Calculations at the rev-vdW-DF2 level in VASP are used here to find at which biaxial strain in the (001) plane the mean nearest-neighbour distance of CuSn3O4 (P4mm) equals 2.170 Å, within 0.002 Å. We can run the calculations at 0, +1, +2 and +3 %, and at no other settings.

The search begins at +1 %, which gives 2.147 Å.

Our value at this stage is too low, and stretching a crystal usually moves its atoms apart. The next setting is therefore +3 %, with a result of 2.170 Å.

That is close enough to 2.170 Å, and the search stops after two runs.